A search over share of Se replaced by S for a target density of CrGe2Se3 (Immm)

We want to find the share of Se replaced by S at which the density of CrGe2Se3 (Immm) reaches 4.60 g/cm³, within 0.07 g/cm³. To answer this, we run calculations with PBEsol in VASP 6.6.1. The calculations are possible at 0, 33.3, 66.7 and 100 % and at no other setting.

At 0 %, our first run yields 5.94 g/cm³. I start at one end of the range, and the result is too high. This leaves settings on one side only. With 33.3 %, the value becomes 5.50 g/cm³. The last step goes in the right direction but not far enough, so we move on to 66.7 %. This gives 5.09 g/cm³. The direction is right but the step is too small. At 100 %, further along, the result is 4.58 g/cm³. The result falls within the tolerance, so no further run is needed.

The following table summarises each run of this search in the order it takes place.

```
share replaced (%)	density (g/cm³)
0	5.94
33.3	5.50
66.7	5.09
100	4.58
```